Which share of Se replaced by As brings the film height of Sb2Se3 (sheet) to 5.99 Å, within 0.03 Å? Calculations with PET-MAD-S 1.6, carried out in UPET 0.3.1, settle this. Calculations can be run only at the settings 0, 5.56, 8.33 and 16.67 %.

A first calculation at 8.33 % gives 6.66 Å. With the value above the target, a probe at 16.67 % follows. It returns 6.67 Å.

The direction was wrong, so the search reverses. The run at 0 % gives 5.98 Å. This lies within the tolerance. The search ends here. Interpolation puts the setting for exactly 5.99 Å at about 0.12 %.